Which of 11 films that contain indium has a surface energy of 1.658 J/m², within a tolerance of 0.030 J/m²? To answer this, the surface energy of individual candidates is calculated in turn with MACE-MPA-0 in MACE. Previous calculations have established the mean nearest-neighbour distance of each candidate. The table below presents these values.

\begin{tabular}{lrrr}
\hline
candidate & crystal structure & film & mean nearest-neighbour distance (Å) \\
\hline
Al3In2P5(100) & Imm2 & 4.0 Å & 2.36 \\
Ga3InP4(010) & Cm & 5.9 Å & 2.37 \\
InSb2P3(11-20) & P-6m2 & 7.0 Å & 2.51 \\
In5AsP4(100) & Imm2 & 4.2 Å & 2.52 \\
ZrInCuBi(100) & P4/nmm & 8.4 Å & 2.78 \\
Y2ScInN4(100) & I-4m2 & 9.6 Å & 2.27 \\
SrIn2Pt(001) & Cmcm & 8.0 Å & 2.85 \\
AlGaInSb3(010) & Cm & 19.9 Å & 2.70 \\
GaIn2Te3(100) & C2/m & 6.4 Å & 2.97 \\
ScInN2(11-20) & R-3m & 8.1 Å & 2.19 \\
AlInAs2(11-20) & R3m & 4.2 Å & 2.49 \\
\hline
\end{tabular}

Among films that contain indium, a larger mean nearest-neighbour distance has generally been found to accompany a lower surface energy in earlier results. The selection of candidates is guided accordingly.

The calculation for GaIn2Te3(100), taken first, gives 0.264 J/m².

Since the result falls short of the target, the next candidate is chosen with a smaller mean nearest-neighbour distance. This is ScInN2(11-20), with a mean nearest-neighbour distance of 2.19 Å, and its calculation yields 1.669 J/m².

The deviation from the target lies within the tolerance. This crystal is accordingly the one sought, found after two runs.